## Looking for a target band gap among crystals of 5 elements

Take 11 crystals of 5 elements. We're looking for a band gap of 1.9 eV, to within 0.1 eV. We compute one candidate at a time, with PBEsol in SIESTA 5.4.2. The geometries here were relaxed with PBE first. These calculations used them as they were.

We don't have to calculate the mean atomic mass. It's already known for every candidate:

<table>
<tr><th>candidate</th><th>structure</th><th>mean atomic mass (u)</th></tr>
<tr><td>Cs2NaLiSiO4</td><td>P1</td><td>43</td></tr>
<tr><td>Hf2Si4SnPbO16</td><td>Imm2</td><td>44</td></tr>
<tr><td>MgCdSn2PbS5</td><td>Amm2</td><td>74</td></tr>
<tr><td>CsKPtBr3Cl3</td><td>R3m</td><td>79</td></tr>
<tr><td>AlGa3In4As2P6</td><td>Pm</td><td>64</td></tr>
<tr><td>Na4Ta2NbBiO12</td><td>I4/mmm</td><td>47</td></tr>
<tr><td>Y4NbBi2SbS14</td><td>C2/m</td><td>65</td></tr>
<tr><td>Mn4FeCo4Ni4Cu3</td><td>I4mm</td><td>59</td></tr>
<tr><td>Ga6SbAs3PN</td><td>Cm</td><td>67</td></tr>
<tr><td>RbLaZrHfO6</td><td>Cm</td><td>59</td></tr>
<tr><td>LuAlGaInO6</td><td>Cm</td><td>48</td></tr>
</table>

Here is a useful trend. Among crystals of 5 elements, when the mean atomic mass is higher, the band gap is mostly smaller. Earlier results show this. We follow it.

First candidate: Mn4FeCo4Ni4Cu3. Result: 0.0 eV. Too low. So next we want a lower mean atomic mass. That's Cs2NaLiSiO4, at 43 u. It gives 3.2 eV. From the last two points, a straight line gives a mean atomic mass of roughly 50 u. LuAlGaInO6 is closest among the rest, at 48 u. We get 1.9 eV. This crystal fits. The search ends here.